Which of 9 sheets that contain gallium has an ionisation energy of 6.00 eV, within 0.03 eV? Calculations with LDA in SIESTA, one candidate at a time, can find out. The structures themselves come from an earlier relaxation with PBE.

Earlier calculations already give the band gap of each candidate, as the table shows.

| candidate | band gap (eV) |
|---|---|
| GaS | 2.27 |
| Al4Ga2Se3S3 | 1.99 |
| Al2Ga4Se3S3 | 2.11 |
| Ga6Te2Se3S | 1.54 |
| Ga3TeSeS | 1.60 |
| GaInS2 | 1.80 |
| Ga6Te2SeS3 | 1.65 |
| Ga3TeSe2 | 1.51 |
| Ga3TeS2 | 1.64 |

For sheets that contain gallium, earlier calculations suggest that the ionisation energy is mostly higher when the band gap is larger. The choice of candidates follows that trend.

The search starts with GaS, which gives 6.35 eV. Above the target, then. Next in line is Al4Ga2Se3S3, chosen for its smaller band gap of 1.99 eV, and it gives 5.94 eV. A linear estimate aims at a band gap of about 2.03 eV, and Al2Ga4Se3S3, at 2.11 eV, is the nearest candidate remaining. It gives 5.99 eV. This is the crystal the search was looking for, found after three runs.